The task was to set the biaxial strain in the (0001) plane so that BaCo2AsPO8 (R3) had a volume per atom of 13.06 Å³, within 0.01 Å³. Calculations with PBE in VASP 6.6.1 answered it. Runs were possible only at -3, -2, -1 and 0 %.

A first run at -2 % came out at 12.88 Å³.

So far the result was too low. It is known that stretching a crystal usually gives it more volume. That pointed to 0 % as the next setting. The run gave 13.06 Å³.

The target was 13.06 Å³, and this result fell within the tolerance. The search ended.